# Identification of a crystal with a prescribed electron affinity among films with (0001) faces

Among 8 films with (0001) faces, a crystal with an electron affinity of 4.70 eV within 0.07 eV is sought. The candidates are calculated one after another with PBE+D3(BJ) in CP2K. Values of the band gap are available from earlier calculations for all candidates and are collected in the table below.

| candidate | crystal structure | film | band gap (eV) |
|---|---|---|---|
| SnO2(0001) | P3_121 | 10.4 Å | 1.54 |
| Si3N4(0001) | P6_3/m | 7.3 Å | 1.92 |
| Ge3N4(0001) | P6_3/m | 4.7 Å | 0.32 |
| In2O3(0001) | R-3c | 7.3 Å | 1.49 |
| Te(0001) | P3_121 | 11.9 Å | 0.27 |
| GeO2(0001) | P3_121 | 11.6 Å | 3.49 |
| AlGaO3(0001) | R-3 | 8.8 Å | 3.53 |
| SiO2(0001) | P3_221 | 5.5 Å | 3.69 |

Earlier results indicate that, within films with (0001) faces, the electron affinity mostly falls as the band gap rises: those with a larger band gap have a smaller electron affinity. The search was directed on this basis. The first crystal examined is SnO2(0001), and its electron affinity is 5.68 eV. To lower the result, a crystal with a larger band gap is selected: GeO2(0001) (3.49 eV). Its calculation yields 4.73 eV. The target of 4.70 eV is reached within the tolerance, and the search was completed after two runs with this crystal.